Target: density of W (bcc) equal to 19.899 g/cm³ (tolerance 0.030 g/cm³). Varied: pressure. Method: PBEsol, ABINIT 10.8.3. The data set contains runs at 0, 3, 6 and 9 GPa and at no other settings.

The first run, at 3 GPa, gives 19.579 g/cm³. Value so far: too low. Physically, pressure raises the density. The search therefore moves to 6 GPa, with the result 19.750 g/cm³. From the last two points, a straight line predicts the target at about 8.6 GPa. Running at 9 GPa, the nearest available value, gives 19.916 g/cm³. The result matches 19.899 g/cm³ within the tolerance. The search ends after three runs.